We look for the biaxial strain in the (001) plane at which WMoO6 (P4/n) has a density of 5.507 g/cm³, within 0.010 g/cm³, and run PET-MAD-S 1.6 calculations in UPET 0.3.1 to find it. For this question, the data set offers runs at -1.2, 0, +1.2 and +2.4 % and nowhere else.

At 0 %, the first calculation yields 5.708 g/cm³. So far the result is too high. Because stretching a crystal usually lowers its density, the next run uses +1.2 % and obtains 5.614 g/cm³. From a linear estimate through the last two points, the target lies near +2.6 %. We take +2.4 %, the nearest setting, and get 5.513 g/cm³. That matches the target of 5.507 g/cm³ within the tolerance, and the search ends after three runs.

Here, in chronological order, are all the runs covered above.

| strain (%) | density (g/cm³) |
|---|---|
| 0 | 5.708 |
| 1.2 | 5.614 |
| 2.4 | 5.513 |